The aim is to find the pressure giving MnGaCo2 (Heusler) a mean nearest-neighbour distance of 2.4110 Å, accurate to 0.0020 Å. Each run is a PBEsol calculation in Quantum ESPRESSO. We can run calculations at 0, 4, 8 and 12 GPa and at no other settings.

At 0 GPa, the first value obtained is 2.4373 Å.

The value so far is too high. Since pressure usually brings the atoms closer together, the next run moves to 4 GPa, which gives 2.4232 Å.

On a straight line through the two most recent points, the target would be met at about 7.5 GPa. The closest available setting, 8 GPa, gives 2.4102 Å.

That is close enough to the target of 2.4110 Å, and the search stops after three runs.

All of the runs above are collected in the following table, in the order in which they were made.

```
pressure (GPa)  mean nearest-neighbour distance (Å)
0                                            2.4373
4                                            2.4232
8                                            2.4102
```